Among 9 crystals of space group R3m, the one with a minimum optical phonon frequency of 50.7 cm⁻¹, within 3.0 cm⁻¹, was sought. The minimum optical phonon frequency was calculated for one candidate at a time with PET-OMat-S in UPET.

Values of the bulk modulus, obtained in earlier calculations, are available for all candidates and are listed below.

\begin{tabular}{lr}
\hline
candidate & bulk modulus (GPa) \\
\hline
Ta4Nb3C7 & 301.9 \\
In4SbAs2P & 45.3 \\
SrTiNi2Sb2 & 71.3 \\
V2Ir9W & 341.4 \\
SrZrPd2Bi2 & 57.2 \\
Y3Sc2Al2N7 & 178.1 \\
VSi4C5 & 202.8 \\
InAuTeSe & 37.0 \\
Ti2NbMoC4 & 279.9 \\
\hline
\end{tabular}

The selection was guided by earlier results for crystals of space group R3m, in which a higher bulk modulus is mostly accompanied by a higher minimum optical phonon frequency. First, In4SbAs2P was calculated, yielding a minimum optical phonon frequency of 28.8 cm⁻¹. Too low a result led to the choice of a crystal with a higher bulk modulus, namely Y3Sc2Al2N7 (178.1 GPa), which yielded 73.9 cm⁻¹. The target having been exceeded, SrTiNi2Sb2 was chosen for its lower bulk modulus of 71.3 GPa. Its calculation gave 74.2 cm⁻¹. The result for SrTiNi2Sb2 moved away from the target, contrary to the rule of thumb, so the bulk modulus does not alone determine the outcome. The search was continued. A crystal with a lower bulk modulus was needed after this high value, and SrZrPd2Bi2, at 57.2 GPa, was calculated, giving 49.9 cm⁻¹. The search was accordingly concluded, this crystal being the one that was looked for.